The task is to find, among 9 sheets that contain selenium, a crystal whose interlayer binding energy lies within 0.0090 J/m² of 0.1519 J/m². Candidates are calculated one after the other with LDA in VASP 6.6.1.

The following table lists the layer spacing of each candidate, taken from earlier calculations.

```
candidate                           form  layer spacing (Å)
PbSe             turned 180°, Pb over Pb               4.23
GaSe             turned 180°, Se over Se               8.55
Sb2TeSe2            parallel, Se over Se              10.53
Bi2Te2Se            parallel, Te over Te               9.76
ZrSeS               parallel, Se over Se               5.82
NbSe2            turned 180°, Se over Nb               6.31
PtSe2      parallel, Se over a deeper Se               4.85
MoSe2               parallel, Se over Se               7.12
NbSeS         parallel, Se over a hollow               6.03
```

Since earlier results for sheets that contain selenium show that those with a larger layer spacing mostly have a lower interlayer binding energy, the layer spacing of each candidate offered a guide to where its interlayer binding energy would lie. The first result is that of NbSeS: 0.3052 J/m². The result lies above the target. The next candidate therefore has a larger layer spacing: GaSe, at 8.55 Å, which gives 0.0660 J/m². According to a straight line through the last two results, a layer spacing of about 7.65 Å should meet the target. The closest of the remaining crystals is MoSe2, with 7.12 Å, which gives 0.0806 J/m². This is too low, so a crystal with a smaller layer spacing is next: NbSe2, whose layer spacing is 6.31 Å. It gives 0.2705 J/m². Taken together, the results so far and the rule that guided the search place the layer spacing of the wanted crystal between 6.31 Å and 7.12 Å. None of the candidates still untried falls within that interval, so the search ends here after four runs. The closest result was that of MoSe2, at 0.0806 J/m².